### A search of crystals that contain titanium for a specified density

From 12 crystals that contain titanium, a crystal is to be identified whose density is 16.849 g/cm³, within 0.300 g/cm³. The density is obtained one candidate at a time from AM05 calculations in SIESTA. The candidates are listed below together with their known mean atomic mass.

<table>
<tr><th>candidate</th><th>structure</th><th>mean atomic mass (u)</th></tr>
<tr><td>KLaZrTiO6</td><td>I-4</td><td>41</td></tr>
<tr><td>TiW</td><td>P4/mmm</td><td>116</td></tr>
<tr><td>ZrTiW2Si4</td><td>Pm</td><td>77</td></tr>
<tr><td>Zr2TiNbN4</td><td>Pmmm</td><td>47</td></tr>
<tr><td>TiNb5W2C4</td><td>Pm</td><td>77</td></tr>
<tr><td>HfTiO4</td><td>P-4m2</td><td>48</td></tr>
<tr><td>TiNbMo2</td><td>Cmmm</td><td>83</td></tr>
<tr><td>HfTiV2O8</td><td>Cmm2</td><td>38</td></tr>
<tr><td>TiAu4</td><td>I4/m</td><td>167</td></tr>
<tr><td>Ti2W3</td><td>C2/m</td><td>129</td></tr>
<tr><td>TiSi</td><td>Pnma</td><td>38</td></tr>
<tr><td>Ti2AlCu</td><td>P4mm</td><td>47</td></tr>
</table>

Among crystals that contain titanium, a higher mean atomic mass has in earlier results mostly gone with a higher density, and the search is guided accordingly.

The search begins with KLaZrTiO6. Its density is calculated to be 5.389 g/cm³.

The value is too low. Taking TiAu4 next, whose mean atomic mass is 167 u and thus higher, gives 16.796 g/cm³.

This crystal therefore satisfies the condition, and the search ends after two runs.